The target is a shortest interatomic distance of 2.76 Å for HgSe (zinc blende), within 0.02 Å. The setting to vary is the isotropic strain. Each run uses PBEsol in the unnamed code. The available settings are 0, +0.84, +1.1 and +5.54 %, and no others.

At 0 %, the first run gives 2.66 Å. At this point the value is too low. The next setting follows from a known fact: stretching the lattice lengthens the bonds. So we take +1.1 %. This gives 2.69 Å.

Draw a straight line through the last two results. It meets the target near +3.67 %. So the next run is at +5.54 %, which gives 2.80 Å. The results for +1.1 % and +5.54 % bracket 2.76 Å. Both miss the tolerance. We report +5.54 % as the closest, with 2.80 Å. A straight line through the two results gives about +3.93 % for the target.